## Screening crystals of space group P-4m2 that contain phosphorus for a target effective hole mass

This study searches among 13 crystals of space group P-4m2 that contain phosphorus for one with an effective hole mass of 0.08 mₑ, to within 0.01 mₑ, calculating candidates one by one with PBEsol in Quantum ESPRESSO.

The band gap of each candidate is already known from earlier calculations and is listed in the table below.

```json
[
  {"candidate": "In6AsP5", "band gap (eV)": 0.366},
  {"candidate": "GaInP2", "band gap (eV)": 0.902},
  {"candidate": "Al2Ga2Sb3P", "band gap (eV)": 0.435},
  {"candidate": "Ga3InP4", "band gap (eV)": 1.278},
  {"candidate": "Al4As3P", "band gap (eV)": 1.219},
  {"candidate": "Al4AsP3", "band gap (eV)": 1.253},
  {"candidate": "GaInAsP", "band gap (eV)": 0.348},
  {"candidate": "Al3InP4", "band gap (eV)": 1.430},
  {"candidate": "Al3CuP2Se2", "band gap (eV)": 0.859},
  {"candidate": "Al2SbP", "band gap (eV)": 0.548},
  {"candidate": "B2SbP", "band gap (eV)": 0.497},
  {"candidate": "Al6AsP5", "band gap (eV)": 1.296},
  {"candidate": "Ga2AsP", "band gap (eV)": 1.038}
]
```

In earlier results for crystals of space group P-4m2 that contain phosphorus, candidates with a larger band gap have mostly had a larger effective hole mass. This is used here to narrow the choice.

The first calculation, for Al3InP4, yields an effective hole mass of 0.30 mₑ. The result lies above the target, so the next choice is Al2SbP, with a smaller band gap of 0.548 eV. This gives 0.23 mₑ. The value is above the target. The next candidate therefore has a smaller band gap: GaInAsP, at 0.348 eV, gives 0.07 mₑ. That value is close enough to the target of 0.08 mₑ, so this crystal is the one sought.